Let's find, for NiPdRh4S8 (F-43m), the pressure at which the lattice parameter a is 9.6984 Å, allowing 0.0070 Å either way. The calculations are done with PBE in Quantum ESPRESSO 7.5. Our options for the calculation are 0, 1.5, 3 and 6 GPa. Any answer has to be one of these.

Starting with 0 GPa, the result is 9.8460 Å. With the value too high, and given that pressure usually shortens the lattice parameters, the next setting to try is 1.5 GPa. It gives 9.8058 Å. From a linear estimate based on the last two runs, the target should be near 5.5 GPa, so the next run is at 6 GPa, the nearest available, giving 9.7007 Å. Close enough to 9.6984 Å, and the search ends after three runs.